At which pressure does the lattice parameter a of Ga4TeSe3 (P3m1) come to 3.7692 Å, to within 0.0040 Å? Calculations with PBE+D3(BJ) in GPAW 26.7.0 are used to answer this. Calculations are available only at the following settings: 0, 1, 2, 3 and 4 GPa.

The search begins at 0 GPa, where the result is 3.8589 Å. So far the result is too high. It is known that pressure usually shortens the lattice parameters. The search therefore moves to 2 GPa, which yields 3.8112 Å. The straight line defined by the last two runs meets the target at approximately 3.8 GPa. The next run is therefore made at 4 GPa, the nearest available setting, giving 3.7698 Å. This lies within the tolerance around the target of 3.7692 Å, and the search ends after three runs.